Finding the strain along [110] under uniaxial stress that gives Sr2HfSnO6 (I4/m) a wanted mean nearest-neighbour distance

Question: what strain along [110] under uniaxial stress gives Sr2HfSnO6 (I4/m) a mean nearest-neighbour distance of 2.1448 Å, within 0.0002 Å? Runs at several settings with LDA in the unnamed code answer it. Possible runs are restricted to the settings -1, 0, +1 and +2 %.

Run 1 is at 0 %. It gives 2.1428 Å. Current value: too low. Because stretching a crystal usually moves its atoms apart, the search moves toward +1 %. Result: 2.1444 Å. The direction was right but the step too small. A run at +2 % gives 2.1455 Å. Since +1 % and +2 % are adjacent settings and the target 2.1448 Å lies between their results, the search cannot go further. Neither result is within the tolerance. The closer is +1 %, giving 2.1444 Å. A linear estimate between the two places the target at roughly +1.4 %.